For LiAg2 (P-62m), we look for the strain along [1-100] under uniaxial stress at which the volume per atom equals 16.698 Å³ to within 0.010 Å³. Each run uses MACE-MPA-0 in MACE. Calculations can be done at -3.6, -2.4, -1.2 and 0 % only, which sets the resolution of the answer.

The search begins at 0 %, which gives 16.890 Å³. The current result is too high, and stretching a crystal usually gives it more volume. The search accordingly continues with -1.2 % and obtains 16.791 Å³. A straight line through the last two runs reaches the target at about -2.3 %. The nearest available setting is -2.4 %, which gives 16.701 Å³. This is within the tolerance, so the search stops here.